### Selecting from crystals of space group R3m that contain phosphorus a crystal of given minimum direct gap

To identify, among 12 crystals of space group R3m that contain phosphorus, a crystal with a minimum direct gap of 2.166 eV to within 0.080 eV, LAK calculations in VASP 6.6.1 are carried out for one candidate after another. Structural relaxation had been carried out in advance with PBEsol. The following table lists the known mean atomic mass of all candidates.

```
candidate    mean atomic mass (u)
Ga5SbAs2P2                  68.22
Ga3InP4                     55.99
AlInP2                      50.94
Al4As3P                     45.46
Ga5As4P                     67.93
GaIn3AsP3                   72.75
Al3In2As2P3                 55.34
InBP2                       46.89
AlIn4P5                     64.11
Ga4As3P                     66.83
AlGa3AsP3                   50.50
Ca3BiPO8                    37.55
```

Earlier results for crystals of space group R3m that contain phosphorus show that those with a higher mean atomic mass mostly have a smaller minimum direct gap, and this guides the choice of candidate.

The first candidate is Ga5As4P, whose minimum direct gap comes out at 1.593 eV.

The value lies below the target, and Ga3InP4, whose mean atomic mass of 55.99 u is lower, is tried next. The result is 1.919 eV.

A straight line through the last two results puts the target at a mean atomic mass of about 46.94 u. Of the remaining candidates, InBP2 comes nearest (46.89 u), and it gives 0.744 eV.

With InBP2, the value has moved in the wrong direction, so factors other than the mean atomic mass must play a part. The search goes on. The next candidate, Ca3BiPO8, has a lower mean atomic mass, namely 37.55 u, since the last result was too low. Its value is 2.153 eV.

This crystal therefore meets the requirement, and the search is complete.